# Search over biaxial strain in the (100) plane for a target mean nearest-neighbour distance of Ga2InN3 (Cm)

At which biaxial strain in the (100) plane does the mean nearest-neighbour distance of Ga2InN3 (Cm) reach 1.997 Å, within 0.002 Å? PBE calculations in VASP are used to find out. Only -2, -1, 0, +1 and +2 % can be used as settings for the runs.

The search begins at -2 %, with a result of 1.976 Å.

The search moves to 0 %, because the value is too low and stretching a crystal usually moves its atoms apart. The result there is 1.997 Å.

The tolerance is met, and the search concludes.